The surface energy of 9 films with (010) faces that contain nickel is calculated one candidate at a time, with PBE in VASP 6.6.1, until one reaches 2.47 J/m² within 0.05 J/m².

Earlier calculations provide the mean nearest-neighbour distance listed below for each candidate.

| candidate | crystal structure | film | mean nearest-neighbour distance (Å) |
|---|---|---|---|
| NiPdGe(010) | Amm2 | 5.5 Å | 2.3981 |
| NiPdTe4(010) | C2/m | 6.0 Å | 2.5573 |
| NiPdSi2(010) | P2_1/m | 6.8 Å | 2.2909 |
| BeAl2Ni3(010) | Cmmm | 6.0 Å | 2.3437 |
| CoNiSi2(010) | Pmc2_1 | 5.8 Å | 2.2316 |
| NiSi(010) | Pnma | 8.4 Å | 2.2672 |
| NiRuSi2(010) | Pmn2_1 | 5.5 Å | 2.3310 |
| Al2Ni(010) | P2_1/m | 4.2 Å | 2.5009 |
| Al3Ni(010) | Pnma | 11.1 Å | 2.4159 |

Within films with (010) faces that contain nickel, earlier results show mean nearest-neighbour distance and surface energy mostly moving in opposite directions, a larger mean nearest-neighbour distance with a lower surface energy. This guides the search. The search starts with Al3Ni(010), which gives 1.52 J/m². The result lies below the target, so NiSi(010) is tried next, as its mean nearest-neighbour distance is smaller (2.2672 Å). It gives 1.83 J/m². The value falls short of the target, so the next candidate has a smaller mean nearest-neighbour distance. CoNiSi2(010), at 2.2316 Å, gives 2.92 J/m². The search found no match. By the results and the search rule, the wanted crystal should have a mean nearest-neighbour distance from 2.2316 Å to 2.2672 Å, and no untried candidate lies in that range. The closest result was 2.92 J/m², for CoNiSi2(010).